Looking for the pressure that gives TaPtSe4 (C2/m) a lattice parameter a of 12.7444 Å (within 0.0200 Å). Using LDA in SIESTA 5.4.2. We can compute at 0, 1, 2, 3 and 4 GPa and at no other settings.

First run at 0 GPa: 13.0288 Å. So far the value is too high. We know that pressure usually shortens the lattice parameters. That points to 1 GPa, which gives 12.9009 Å. A line through the last two points hits the target near 2.2 GPa. Closest option is 2 GPa. Got 12.8087 Å. From a straight line through the last two results: about 2.7 GPa. Nearest setting, 3 GPa, gives 12.7315 Å. The result is within the tolerance. The search is finished after four runs.